## The band gap of crystals of space group I2_12_12_1: locating a chosen value

To find which of 10 crystals of space group I2_12_12_1 reaches a band gap of 0.4 eV within 0.1 eV, calculations with PBEsol in GPAW 26.7.0 are made candidate by candidate.

Earlier calculations provide the formation energy for every candidate, as collected in the following table.

| candidate | formation energy (eV/atom) |
|---|---|
| ZnGeSeC | 0.217 |
| BeGeAsP | −0.216 |
| ZnPbSbP | 0.081 |
| BeSnTeC | 0.478 |
| ZrTaV4 | −0.022 |
| ZrHfSiN4 | −1.430 |
| AlCuTeS | −0.505 |
| CuBSeS | −0.271 |
| AlGa3As2P2 | −0.377 |
| LiInSeS | −0.895 |

Earlier results for crystals of space group I2_12_12_1 show that those with a higher formation energy mostly have a smaller band gap, which guides the choice among these candidates.

To begin with, AlCuTeS is calculated and yields 0.7 eV.

That is too high, so a crystal with a higher formation energy comes next: BeGeAsP, whose formation energy is −0.216 eV/atom. It gives 0.6 eV.

A straight line through the last two results puts the target at a formation energy of about 0.362 eV/atom. Of those left, BeSnTeC comes nearest (0.478 eV/atom), and it gives 0.0 eV.

By a linear estimate from the last two results, the target corresponds to a formation energy of about 0.015 eV/atom. The closest remaining candidate, ZrTaV4 at −0.022 eV/atom, gives 0.0 eV.

Taken together, the results so far and the rule guiding the search place the sought crystal at a formation energy between −0.216 eV/atom and −0.022 eV/atom. None of the candidates not yet computed falls in that range, so the search closes after four runs without a match. The nearest value came from BeGeAsP, at 0.6 eV.